## Search for the pressure that gives Mg2CdCu3Sb4 (P-42m) the wanted lattice parameter c

Here the question is at what pressure the lattice parameter c of Mg2CdCu3Sb4 (P-42m) comes to 6.62 Å within 0.01 Å, and it is answered by PBEsol calculations run in VASP. At 0, 2, 4, 6 and 8 GPa, and at no other setting, runs could be performed.

At 0 GPa, the initial value is 6.65 Å. The value obtained so far is too high. Since pressure usually shortens the lattice parameters, the next run uses 4 GPa, which gives 6.58 Å.

From a straight line through the two most recent results, the target should be met at roughly 1.7 GPa. At 2 GPa, the nearest available setting, the result is 6.62 Å. This lies within the tolerance, so the search ends here.